## LaC2 (I4/mmm): pressure required for a given volume per atom

The pressure is sought at which LaC2 (I4/mmm) has a volume per atom of 15.8 Å³ (tolerance 0.1 Å³). Runs are done with PET-OMAD-S in UPET. No settings other than 0, 2.5, 5, 7.5 and 10 GPa can be run.

Starting at 0 GPa, the result is 16.6 Å³.
Status: the value is too high. It is known that pressure lowers the volume per atom. Setting 5 GPa lies on the side this indicates, and its result is 15.8 Å³.
The search ends here, since the result is close enough to the target. Total: two runs.